### Which of the crystals that contain calcium has the shear modulus we want

Among 15 crystals that contain calcium, which one has a shear modulus of 8.7 GPa, within 2.0 GPa? We calculate the shear modulus one candidate at a time with PET-MAD-S 1.6 in UPET. Here is the mean nearest-neighbour distance for each candidate, taken from earlier calculations:

```
candidate         structure  mean nearest-neighbour distance (Å)
CaHgF4               P4/nmm                                2.375
Ca2ClF3                 R3m                                2.362
Ca2MgF6               P-3m1                                2.204
CaGa2GeTe            P6_3mc                                2.668
Ca2Sb                I4/mmm                                3.207
CaSnO3     cubic perovskite                                2.176
Ca4SO3                Pm-3m                                2.546
Ca2PbF6               P-3m1                                2.366
Rb2CaZnF6            P4/mmm                                2.252
KCaI3                P4/mbm                                3.225
NaCaLaI6               P312                                3.156
CaScAgN2                R3m                                2.227
CaClF                P4/nmm                                2.550
Ca3AsCl3              Pm-3m                                2.874
Ca3GeSe4              Pm-3m                                2.944
```

For crystals that contain calcium, earlier results show that the mean nearest-neighbour distance and the shear modulus mostly move in opposite directions, with a larger mean nearest-neighbour distance going along with a lower shear modulus, and that guides the search.

First up is CaClF, which gives 25.9 GPa.

The result is too high, so a crystal with a larger mean nearest-neighbour distance comes next: Ca3AsCl3, with a mean nearest-neighbour distance of 2.874 Å. It gives 27.8 GPa.

For Ca3AsCl3 the rule of thumb fails, and the result drifts away from the target. So the mean nearest-neighbour distance isn't everything, and we carry on. We're above the target, so we pick Ca2Sb, whose mean nearest-neighbour distance of 3.207 Å is larger. That gives 28.5 GPa.

Contrary to the rule of thumb, Ca2Sb ends up further from the target. Clearly more than the mean nearest-neighbour distance matters, but the search continues. We're above the target, so we pick KCaI3, whose mean nearest-neighbour distance of 3.225 Å is larger. That gives 7.8 GPa.

This is the one we wanted, and the search ends after four runs.